# Which of the crystals that contain carbon has the wanted degree of spin polarisation near the Fermi level

Our target is a degree of spin polarisation near the Fermi level of 10.70 %, with a tolerance of 2.00 %, somewhere among 12 crystals that contain carbon. We calculate the candidates one by one with LDA in VASP. The relaxation of the structures was carried out with PBEsol, before the calculations reported here. For every candidate, the mean atomic mass is known beforehand and given below.

```
candidate	structure	mean atomic mass (u)
ScFeBC	P4mm	30.91
ZrCrCN	P4/mmm	42.31
LuFeBC	P4mm	63.41
La3Mn3Al2C2	P-4m2	65.95
Fe3Co3Pb2C2	P-4m2	78.28
CrWCN	I-4m2	65.46
MnCrB7C	Pm	19.46
Cr3Fe3Ni2C2	P-4m2	46.49
Fe3Co3Pb2C2	Pmmm	78.28
Mn6In2CN	P4/mmm	58.53
Mn3In2Ru3C2	P4mm	72.17
Mn3In2Re3C2	P4mm	97.71
```

The search is guided by a trend seen in earlier results for crystals that contain carbon. Those with a higher mean atomic mass mostly have a lower degree of spin polarisation near the Fermi level.

We start with LuFeBC, which gives 51.86 %. Since the value is too high, we pick Mn3In2Re3C2, whose mean atomic mass is higher at 97.71 u. The calculation gives 7.51 %. Too low, so we choose a lower mean atomic mass. The next candidate is Fe3Co3Pb2C2 (P-4m2) (78.28 u), which gives 7.85 %. Since the value is too low, we pick La3Mn3Al2C2, whose mean atomic mass is lower at 65.95 u. The calculation gives 10.73 %. Its result is within the tolerance, so the search stops here with this crystal as the answer.